Among 8 crystals that contain aluminium, we look for a volume per atom of 25.69 Å³, give or take 0.30 Å³. The candidates are calculated one after another using vdW-DF-cx in SIESTA.

For every candidate, the mean atomic mass is already known and listed here.

| candidate | mean atomic mass (u) |
|---|---|
| AlAgSe2 (R3m) | 73.2 |
| TiTaAl3Co (Amm2) | 61.4 |
| ScAlN2 (R-3m) | 25.0 |
| Al2GaInO6 (R3) | 33.5 |
| Sc2AlInN4 (P4/mmm) | 36.0 |
| HfAl3 (I4/mmm) | 64.9 |
| TaNbAl6 (Cmmm) | 54.5 |
| LaAl2BiO6 (I-42m) | 49.8 |

For crystals that contain aluminium, earlier results suggest a simple guide: a higher mean atomic mass usually comes with a larger volume per atom. For TaNbAl6, the first candidate, we obtain 15.89 Å³. We need to go up, so we try a higher mean atomic mass: AlAgSe2 at 73.2 u, which gives 25.54 Å³. This crystal is the one we were looking for, and the search stops here.